We determine the strain along [010] under uniaxial stress at which the uniaxial stress of Na2IrO3 (C2/m) reaches 3.54 GPa to within 0.30 GPa, using PBEsol calculations performed with the unnamed code. Calculations could be carried out only at -2.4, -1.2, +1.2 and +2.4 %.

At -1.2 %, the first result is -1.57 GPa. The value obtained so far is too low. Since more stretching needs more tensile stress, the next run used +1.2 %, which gave 1.65 GPa. The straight line through the preceding two runs meets the target at roughly +2.6 %. At the nearest available setting, +2.4 %, the result is 3.34 GPa. This value lies within the tolerance, and the search therefore ends after three runs.